Here it is shown how one of 14 crystals of space group P2/m can be found with a density within 0.300 g/cm³ of 5.699 g/cm³. Each calculation is made with PBE in CP2K and covers a single candidate. The following table lists the mean atomic mass of each candidate, which is already known.

```
candidate	mean atomic mass (u)
Zr3SiO8	35.8
ZrHf2N2	95.2
ZrTi2MoC4	41.4
TiTa2VB4	63.0
SrCuF3	41.6
LuYF6	47.2
Al2CoCu	44.1
TaMo7	106.6
CaCuF3	32.1
TaRe2Mo	162.3
YGa2InN4	49.9
In2NiAu	121.3
Al2CuPt	78.1
MgCuF3	29.0
```

For crystals of space group P2/m, the mean atomic mass and the density have mostly risen together in earlier results: a higher mean atomic mass went with a higher density. The next candidate is chosen on this basis.

1. The search is started with Zr3SiO8. Its density comes out as 5.034 g/cm³.
2. A higher mean atomic mass should bring the value up, so SrCuF3 is chosen, with 41.6 u. Its result is 3.135 g/cm³.
3. For SrCuF3, the result moved away from the target rather than towards it. It can be seen that mean atomic mass is not the only thing that matters. The search is therefore carried on. A higher mean atomic mass should bring the value up, so TiTa2VB4 is chosen, with 63.0 u. Its result is 9.193 g/cm³.
4. By a linear estimate through the last two points, a mean atomic mass of about 50.7 u would be needed. Of the candidates not yet calculated, YGa2InN4 comes nearest, at 49.9 u, and its result is 6.842 g/cm³.
5. A linear estimate from the last two results gives a mean atomic mass of about 43.5 u for the target. Among those left, Al2CoCu is nearest with 44.1 u. It gives 5.690 g/cm³.

The crystal that was sought has thus been found.